I want to know at which biaxial strain in the (0001) plane the density of Au3Pt2 (R-3m) comes to 19.95 g/cm³, within 0.04 g/cm³. To find out, I run HSE06 calculations in the unnamed plane-wave code. The settings at which I am able to carry out runs are -2, -1, 0, +1 and +2 %.

I begin at 0 %, which gives 19.81 g/cm³. My result is too low at this point. Since stretching a crystal usually lowers its density, the next setting should be -1 %. It gives 20.02 g/cm³. Between the neighbouring settings -1 % and 0 % the result passes 19.95 g/cm³, but neither of them comes within the tolerance. Of the two, -1 % is closer, giving 20.02 g/cm³. If I draw a straight line between them, it meets the target at roughly -0.7 %.